This section asks one question. What share of Al replaced by Ga gives AlN (rock salt) a density of 6.77 g/cm³, within 0.20 g/cm³? Runs with LDA in Quantum ESPRESSO 7.5 settle it. The calculations can be done at 0, 25, 50, 75 and 100 % only.

At 100 %, the first run yields 7.59 g/cm³. The search started from an extreme setting. That run gave a value that was too high. All remaining settings therefore lie on one side. The next choice was 75 %, which gave 6.80 g/cm³. The result lies within the tolerance. No further runs are needed.